Which biaxial strain in the (0001) plane gives Cu3BiS3 (R-3) a minimum direct gap of 0.622 eV, within 0.020 eV? Calculations with PBE+D3 in Quantum ESPRESSO 7.5 will tell us. Just so it's clear where the structures come from, they had been relaxed with PBEsol beforehand, not with the method used for these values. The runs available to us cover -1.6, -0.8, 0, +0.8 and +1.6 %, and nothing in between.

The first run, at 0 %, gives 0.702 eV. That's too high, and from one run we can't tell which way to move, so the next run is at +0.8 %. It gives 0.612 eV. So we are within the tolerance of the target and can stop here.